The question here is at which pressure the lattice parameter c of Cd4Te2SeS (Pm) reaches 8.93 Å, within 0.01 Å. I answer it with calculations using MACE-MPA-0 in MACE 0.3.16. The calculations can be set up at 0, 0.5, 1, 1.5 and 2 GPa, and at no other settings.

I start at 0 GPa, which gives 9.03 Å. So far the result is too high. It is known that pressure usually shortens the lattice parameters. That points to 1 GPa as the next setting, and it gives 8.96 Å. The straight line through the two latest points crosses the target at roughly 1.43 GPa. At 1.5 GPa, the nearest setting, the value is 8.93 Å. The result is within the tolerance, so no further runs are needed. The search took three runs in total.

The runs described so far are listed below in the order in which they were done.

| pressure (GPa) | c (Å) |
|---|---|
| 0 | 9.03 |
| 1 | 8.96 |
| 1.5 | 8.93 |